The task is to find the share of Zr replaced by Sn that puts the lattice parameter c of Zr3GeO8 (I-42m) at 10.61 Å, with a tolerance of 0.01 Å. We calculate with PBEsol, using GPAW 26.7.0. The available settings are 0, 33.3, 66.7 and 100 %. There are no runs at any other setting.

Starting point: 0 %, which gives 10.41 Å. Too low at an extreme setting means the search can only move one way. The next run uses 66.7 % and returns 10.50 Å. That moved toward the target without reaching it. The next run, further on at 100 %, gives 10.61 Å. That is within the tolerance, so the search stops here.